Crystals that contain aluminium: identification of a crystal with a specified density

Task: among 17 crystals that contain aluminium, find one with a density of 5.75 g/cm³ ± 0.20 g/cm³. Candidates are calculated one by one with optPBE-vdW in VASP 6.6.1.

The mean atomic mass, already known, is listed for each candidate:

| candidate | structure | mean atomic mass (u) |
|---|---|---|
| Zn2AlAuTe4 | I-42m | 108.1 |
| Al5InAs6 | C222 | 58.3 |
| Zn2AlAgSe4 | I-42m | 72.7 |
| AlSiTe | R-3m | 60.9 |
| TiTa2AlC2 | P6_3/mmc | 76.8 |
| AlCuO2 | R-3m | 30.6 |
| NaZn2AlTe4 | I-42m | 86.4 |
| LiAlS2 | I-42d | 24.5 |
| AlS | P6_3/mmc | 29.5 |
| Al3Cu2 | P-3m1 | 41.6 |
| Sc3AlN4 | Amm2 | 27.2 |
| Al3Ru2 | P-3m1 | 56.6 |
| ScAl3N4 | Amm2 | 22.7 |
| ScAlN2 | Cmmm | 25.0 |
| Al2Co4Si3Ge | Cm | 44.7 |
| Al2Si2TeS | P2/m | 45.0 |
| NbAlO4 | P2_12_12 | 30.6 |

Among crystals that contain aluminium, earlier results indicate that a higher mean atomic mass mostly goes with a higher density. The choice of candidates was guided by this.

First run, Al3Cu2: density 4.56 g/cm³. Since the result is too low, Al5InAs6 follows, its mean atomic mass being higher at 58.3 u. It gives 3.93 g/cm³. The result for Al5InAs6 moved away from the target, against the rule of thumb. The mean atomic mass is therefore not all that counts. The search is continued. Since the result is too low, NaZn2AlTe4 follows, its mean atomic mass being higher at 86.4 u. It gives 4.42 g/cm³. Below target, hence a candidate with a higher mean atomic mass: Zn2AlAuTe4 (mean atomic mass 108.1 u) gives 5.87 g/cm³. Result accepted: Zn2AlAuTe4, with 5.87 g/cm³ against a target of 5.75 g/cm³, after four runs in all.